## Screening crystals of space group P2_1/c by their minimum direct gap

We search among 13 crystals of space group P2_1/c for one whose minimum direct gap equals 4.823 eV to within 0.100 eV. Each candidate is calculated in turn, using r2SCAN in VASP.

Before the search begins, it helps to recall the mean nearest-neighbour distance of each candidate, which earlier calculations have already provided. These values are given in the following table.

| candidate | mean nearest-neighbour distance (Å) |
|---|---|
| K2SnI6 | 3.043 |
| BaSnS2 | 2.707 |
| TiO2 | 1.919 |
| K2SnBr6 | 2.787 |
| LaLuAl2O6 | 1.856 |
| GeSe2O6 | 1.740 |
| IrP2 | 2.254 |
| Sr2TaInO6 | 2.115 |
| RuP4 | 2.210 |
| TlBS3 | 2.169 |
| HfO2 | 2.066 |
| ZrGeO4 | 1.921 |
| K2SnCl6 | 2.614 |

Among crystals of space group P2_1/c, a larger mean nearest-neighbour distance has mostly gone together with a smaller minimum direct gap in earlier results, and the search uses this to decide which candidate to try. The search begins with K2SnBr6, which yields 2.218 eV. Since the value lies below the target, we turn to a crystal with a smaller mean nearest-neighbour distance, namely HfO2 with 2.066 Å, and obtain 4.667 eV. Because the last value is too low, the next candidate should have a smaller mean nearest-neighbour distance. ZrGeO4, at 1.921 Å, is chosen and yields 3.167 eV. The result for ZrGeO4 moved away from the target, against the rule of thumb, so the mean nearest-neighbour distance is clearly not all that counts. The search continues nonetheless. Since the value lies below the target, we turn to a crystal with a smaller mean nearest-neighbour distance, namely GeSe2O6 with 1.740 Å, and obtain 4.737 eV. With that, the search is over, since this crystal matches the target within the tolerance after four runs.